Among 12 crystals of space group Imm2 that contain arsenic, we look for a minimum direct gap of 0.9 eV with a tolerance of 0.1 eV. The minimum direct gap of each candidate is calculated with HSE06 in VASP 6.6.1, one at a time. The crystal structures were relaxed beforehand with a different method, r2SCAN. The mean atomic mass is known for all candidates and is given below.

| candidate | mean atomic mass (u) |
|---|---|
| Ga5As4P | 67.9 |
| Al5AsP4 | 33.4 |
| Ga3In2As5 | 81.3 |
| Al3AsPN | 33.5 |
| GaIn4As5 | 90.4 |
| In3Sb2As | 110.5 |
| AlIn2SbAs2 | 88.0 |
| Al3AsP2 | 36.3 |
| In5AsP4 | 77.3 |
| Ga2InSbAs2 | 87.6 |
| Ga5AsP4 | 54.7 |
| Al2GaAsP2 | 43.4 |

For crystals of space group Imm2 that contain arsenic, earlier results give a useful rule: when the mean atomic mass is higher, the minimum direct gap is mostly smaller. The choice below follows this rule.

Candidate 1 is GaIn4As5, with a calculated minimum direct gap of 0.5 eV.

The value is short of the target, so a crystal with a lower mean atomic mass comes next. For Ga3In2As5, with 81.3 u, the result is 0.8 eV.

The value is within the tolerance. This crystal is therefore the one sought, and the search ends after two runs.